The biaxial strain in the (0001) plane at which the band gap of ZnSiO3 (R32) comes to 3.267 eV, within 0.009 eV, is sought. Calculations were performed with PBEsol+D3 in GPAW. Relaxation of the crystal structures had been carried out with PBEsol in advance. No settings other than -1.5, -1, -0.5 and 0 % were considered in the calculations.

A first run is made at 0 %. It gives 3.206 eV. A value that was too low was obtained in the first run, which used one of the two extreme settings. The remaining candidates all lay on one side, and -1 % was taken next. The result was 3.333 eV.

A straight line through the last two runs reaches the target at about -0.48 %. The nearest available setting is -0.5 %, which gives 3.271 eV. The target 3.267 eV is thereby reached within the tolerance, and no further runs were made.